We seek the biaxial strain in the (001) plane at which Si4Ge4PbC (Imm2) has a volume per atom of 20.601 Å³, to within 0.030 Å³. The answer comes from r2SCAN calculations run in the unnamed plane-wave code. Runs can be carried out at 0, +1, +2 and +3 %, and at no other setting.

At +3 %, the first calculation gives 21.275 Å³. Because stretching a crystal usually gives it more volume, the search can respond to a value that is too high in a definite way. It continues with +1 %. That run gives 20.822 Å³. A linear estimate based on the two most recent runs gives about 0.0 %. The nearest setting available is 0 %, and the result there is 20.589 Å³. With this value the target is reached within the tolerance. The search is complete.